We search 12 films that contain zirconium for a density of states near the Fermi level of 0.390 states/eV per atom within 0.040 states/eV per atom. The density of states near the Fermi level of each candidate is calculated separately with PBEsol in VASP. The mean nearest-neighbour distance of each candidate is known from earlier calculations. The values are listed below.

```
candidate           crystal structure                     film  mean nearest-neighbour distance (Å)
MgZr3(111)                 Cu3Au type                   10.2 Å                                2.999
ZrHfCN(110)                    P4/mmm                    9.2 Å                                2.207
Zr3Ti2(0001)                        –  13 Å, Ti at the surface                                2.941
LuZrHf2(11-20)                  P-6m2                    9.7 Å                                3.035
ZrHf2C3(001)                     Immm                    9.8 Å                                2.219
Zr5Be3Ga2B5(11-20)                  –   8 Å, Ga at the surface                                2.107
Zr3TiZnPt(100)                      –  11 Å, Ti at the surface                                2.697
Zr3CN2(001)                    I4/mmm                   13.8 Å                                2.254
LiZr4CuPt2(110)                     –   9 Å, Li at the surface                                2.818
ZrNi(010)                        Cmcm                   19.7 Å                                2.611
ZrTiN(100)                     Pmn2_1                    6.3 Å                                2.029
Zr2HfNi3(010)                       –  15 Å, Hf at the surface                                2.604
```

Earlier results are available for films that contain zirconium. They show that the density of states near the Fermi level mostly rises with the mean nearest-neighbour distance, so a larger mean nearest-neighbour distance points to a higher density of states near the Fermi level. This guides the selection.

1. Starting with ZrNi(010), the result is 0.850 states/eV per atom.
2. Too high a result calls for a smaller mean nearest-neighbour distance. The candidate ZrHfCN(110), at 2.207 Å, gives 0.187 states/eV per atom.
3. A linear estimate from the last two results places the target near a mean nearest-neighbour distance of 2.331 Å. The closest remaining candidate is Zr3CN2(001), at 2.254 Å, which gives 0.265 states/eV per atom.
4. Too low a result calls for a larger mean nearest-neighbour distance. The candidate Zr2HfNi3(010), at 2.604 Å, gives 0.844 states/eV per atom.

By the search rule and the results so far, the wanted crystal should have a mean nearest-neighbour distance from 2.254 Å to 2.604 Å. Among the untried candidates, none has a mean nearest-neighbour distance in this range. The search therefore ends here. The closest result is 0.265 states/eV per atom, obtained for Zr3CN2(001).